# Search over strain along [010] under uniaxial stress for a target volume per atom in TiNiPt2Si4 (Pm)

We search for the strain along [010] under uniaxial stress at which the volume per atom of TiNiPt2Si4 (Pm) reaches 14.699 Å³ within 0.006 Å³, using MACE-MPA-0 calculations in MACE 0.3.16. The available settings are limited to 0, +0.75, +1.5 and +2.25 %.

A first run at 0 % gives a value of 14.616 Å³. The current value is too low. Since stretching a crystal usually gives it more volume, the next run uses +1.5 % and gives 14.681 Å³. A straight line through the last two runs reaches the target at about +1.92 %. The nearest available setting is +2.25 %, which gives 14.712 Å³. The search ends without a match. The neighbouring settings +1.5 % and +2.25 % bracket the target of 14.699 Å³, yet both results lie outside the tolerance. +2.25 % comes closest, at 14.712 Å³, and a straight line between the two results crosses the target near +1.94 %.

The table that follows gives each run described above, in chronological order.

\begin{tabular}{lr}
\hline
strain (\%) & volume per atom (Å³) \\
\hline
0 & 14.616 \\
1.5 & 14.681 \\
2.25 & 14.712 \\
\hline
\end{tabular}